**Determination of the biaxial strain in the (100) plane that sets the mean nearest-neighbour distance of BaCu2SnSe4 (Ama2)**

Question: at which biaxial strain in the (100) plane does the mean nearest-neighbour distance of BaCu2SnSe4 (Ama2) reach 2.590 Å, within 0.001 Å? Calculations with PBE in Quantum ESPRESSO are used to answer it. The available settings are restricted to -2.4, -1.6, -0.8 and 0 %.

Run 1 is made at -1.6 %. Result: 2.577 Å. So far the result is too low. It is known that stretching a crystal usually moves its atoms apart. The next setting is therefore 0 %, and it yields 2.592 Å. Between -1.6 % and 0 % the value crosses the target. At -0.8 % the result is 2.586 Å. Between -0.8 % and 0 % there is no further setting, and the target of 2.590 Å lies between their two results. Neither result is within the tolerance. The best available result is 2.592 Å for 0 %. A straight line through both results crosses 2.590 Å at about -0.27 %.